The aim is to find the pressure that brings the band gap of MgTe (P4_2/mnm) to 2.39 eV within 0.01 eV, using PBEsol calculations performed in VASP. The available runs are restricted to the settings 0, 0.5, 1 and 1.5 GPa.

The initial run is made at 0 GPa and gives 2.34 eV. Because the initial run was made at the extreme setting and its value was too low, the search could continue in one direction only. At 1 GPa the value is 2.43 eV. The last two results, joined by a straight line, reach the target at roughly 0.56 GPa. At 0.5 GPa, the nearest available setting, the result is 2.38 eV. This lies within the tolerance, and the search is complete after three runs.